# Which of the crystals that contain aluminium has the bulk modulus we want?

Among 10 crystals that contain aluminium, the aim is one with a bulk modulus of 156 GPa, give or take 5 GPa. The bulk modulus is calculated with PBE in VASP for one candidate after another. Previous calculations supply the volume per atom for all of the candidates, collected here.

| candidate | structure | volume per atom (Å³) |
|---|---|---|
| NbAlC2 | R-3m | 10.5 |
| AlGa2As3 | P3m1 | 23.7 |
| AlInCu2O4 | P2/m | 12.2 |
| ZnAlAu | half-Heusler | 18.7 |
| Al2FeCo | Heusler | 11.7 |
| GaAlAs2 | R3m | 23.7 |
| Al4SbAs3 | Pmm2 | 25.1 |
| ScAl2InN4 | I-4 | 12.8 |
| Al3InSb2As2 | Pmm2 | 28.2 |
| Al2CuRh | P4/mmm | 13.5 |

A useful pattern holds for crystals that contain aluminium in earlier results: a larger volume per atom mostly comes with a lower bulk modulus.

Starting with AlGa2As3, the calculation gives 63 GPa.

Since the value is below the target, Al2CuRh follows, its volume per atom of 13.5 Å³ being smaller. It returns 152 GPa.

That matches the target of 156 GPa, so this crystal is the one sought.